This section locates the pressure at which the calculated mean nearest-neighbour distance of Ge3SnSe2S2 (Imm2) equals 2.6091 Å, within 0.0003 Å. All runs use PBE in CP2K 2026.2. Calculations are available only at 0, 0.5, 1 and 2 GPa.

The first run, at 0 GPa, gives 2.5940 Å.

The first run used a setting at one end of the available range and gave a value below the target, so only settings on one side remain. The next run, at 0.5 GPa, gives 2.6082 Å.

The step was too small, though correctly directed. The next run, at 2 GPa, gives 2.6166 Å.

As the target falls between the values at 0.5 GPa and 2 GPa, we try 1 GPa, which gives 2.6089 Å.

This lies within the tolerance, and the search ends after four runs.